The aim is to find, among 15 crystals that contain tantalum, one with an effective hole mass of 2.107 mₑ to within 0.080 mₑ. I compute the effective hole mass for one candidate at a time using PBEsol in the unnamed code. Earlier calculations give the minimum direct gap for each candidate, as summarised below.

| candidate | structure | minimum direct gap (eV) |
|---|---|---|
| Ba2TaAsO6 | Fm-3m | 2.2 |
| TaPb2BiO6 | I4/m | 1.8 |
| Sr2TaBiO6 | Pmm2 | 2.1 |
| TaCu3S4 | P-43m | 2.3 |
| TaNbBi2O8 | P2 | 2.4 |
| YScTa2O8 | Cm | 3.9 |
| Sc2TaNbO8 | I-4 | 3.7 |
| MgHfTa2O8 | P2 | 4.0 |
| Mg2TaSb3O12 | Cmm2 | 1.9 |
| LiTaTeO6 | Imma | 2.9 |
| Ba2TaBiO6 | Fm-3m | 2.5 |
| YTaO4 | P2/c | 4.4 |
| TaSbO5 | P2/m | 1.6 |
| ScHfTaO6 | P4_2nm | 3.5 |
| YTaO4 | C2/c | 4.2 |

Earlier results for crystals that contain tantalum show that those with a larger minimum direct gap mostly have a larger effective hole mass. I use this trend to guide the choice of the next candidate.

I start with MgHfTa2O8, whose effective hole mass comes out as 2.245 mₑ. The value lies above the target, so I select YScTa2O8, with a smaller minimum direct gap of 3.9 eV. I find 2.703 mₑ. Contrary to the rule of thumb, YScTa2O8 lies further from the target, which shows that the minimum direct gap alone does not decide the outcome. With the result above the target, I move to LiTaTeO6, whose minimum direct gap of 2.9 eV is smaller. The calculation gives 1.299 mₑ. A straight line through the last two results puts the target at a minimum direct gap of about 3.5 eV. Of the remaining candidates, ScHfTaO6 (3.5 eV) comes closest and gives 2.101 mₑ. This crystal matches the target of 2.107 mₑ within the tolerance, so it is the one I was looking for. The search took four runs.